The task was to find a crystal with a band gap of 7.13 eV, within 0.20 eV, among 12 crystals of space group R-3. Calculations used PBE0@PBE in GPAW, one crystal after another. The crystal structures had been relaxed with PBEsol before these calculations.

The mean atomic mass was already known for every candidate. It is listed below.

| candidate | mean atomic mass (u) |
|---|---|
| MgSiSe3 | 57.9 |
| CaZnC2O6 | 22.5 |
| Li2TaSbO6 | 41.3 |
| GaInO3 | 46.5 |
| Ga2O3 | 37.5 |
| CaPbC2O6 | 36.7 |
| MgSnB2O6 | 26.1 |
| MgSiO3 | 20.1 |
| MgSiS3 | 29.7 |
| CdSnF6 | 43.1 |
| Al2O3 | 20.4 |
| Ba2TaBiO6 | 76.1 |

Earlier results for crystals of space group R-3 showed a pattern. Those with a higher mean atomic mass mostly had a smaller band gap. This guided the choice.

A first calculation on CdSnF6 gave a band gap of 6.90 eV. That was too low. So a crystal with a lower mean atomic mass came next: Li2TaSbO6, with 41.3 u. It gave 5.69 eV. Li2TaSbO6 moved the result away from the target, contrary to the rule. Other things besides mean atomic mass mattered. The search went on. We need a higher value and therefore a lower mean atomic mass. The next candidate, MgSiS3 (29.7 u), yields 3.23 eV. This time the rule of thumb failed. MgSiS3 was further from the target. So mean atomic mass was not all that counted, and we continued. Being below the target, the result points to a crystal with a lower mean atomic mass. For Al2O3, with 20.4 u, the calculation gives 8.34 eV. From the last two results, a straight line pointed to a mean atomic mass near 22.6 u. We took CaZnC2O6, whose mean atomic mass was 22.5 u. It gave 7.02 eV. This was the one. It met the target of 7.13 eV, and the search ended after five runs.